The aim is a band gap of 0.699 eV for WSnO5 (Pmn2_1), within 0.008 eV, and the setting to vary is the strain along [001] under uniaxial stress. Each run is a PBEsol calculation in VASP. Runs are possible at -3.6, -2.4, -1.2 and 0 %, and at no other settings.

Starting at 0 %, I find 0.747 eV. My first run used a setting at one end of the range, and the value came out too high. That leaves settings on one side only, so I try -2.4 % next, which gives 0.686 eV. The target lies between the results at -2.4 % and 0 %, so I try -1.2 %, which lies between the two. It gives 0.724 eV. I end the search without a match. Settings -2.4 % and -1.2 % bracket 0.699 eV, yet both miss it by more than the tolerance. I report -2.4 %, the closer one, with 0.686 eV, and note that linear interpolation puts the target near -2.0 %.